Here is how I searched 12 crystals that contain zinc for a formation energy of -1.829 eV/atom, to within 0.060 eV/atom. Each candidate was calculated separately with r2SCAN in the unnamed code.

The table below lists the mean nearest-neighbour distance of each candidate, which I took from earlier calculations.

| candidate | structure | mean nearest-neighbour distance (Å) |
|---|---|---|
| Zn2CdSe3 | I2_12_12_1 | 2.524 |
| Zr4Ti4ZnAg3 | I4mm | 2.839 |
| HfZnAu2S4 | I-42m | 2.395 |
| MgZn2Te3 | P3m1 | 2.670 |
| ZnCd2HgSe4 | Cm | 2.558 |
| Zn5PbTe5S | P3m1 | 2.606 |
| Zn4SiGe3O12 | R3 | 1.869 |
| Sc3ZnGaCdO8 | R3m | 2.039 |
| Zn2AlAgSO3 | Cm | 1.952 |
| CaMg2ZnCd2O6 | Cm | 2.023 |
| ZnPbSe2 | I4/mcm | 2.687 |
| MgZn4O5 | I4/mmm | 2.121 |

I chose with one rule in mind: for crystals that contain zinc, earlier results show the mean nearest-neighbour distance and the formation energy mostly rise together, so a larger mean nearest-neighbour distance points to a higher formation energy. For ZnCd2HgSe4, my first calculation, I got -0.637 eV/atom. The result exceeded the target, and a candidate with a smaller mean nearest-neighbour distance was chosen, Sc3ZnGaCdO8 at 2.039 Å. This gave -2.819 eV/atom. As the last result was too low, the search moved to a larger mean nearest-neighbour distance and took HfZnAu2S4 (2.395 Å), giving -0.710 eV/atom. Joining the last two results with a straight line, I expected the target at a mean nearest-neighbour distance of roughly 2.206 Å. So I took MgZn4O5 (2.121 Å) and got -1.819 eV/atom. So the answer is MgZn4O5, with -1.819 eV/atom. I needed four runs to get there.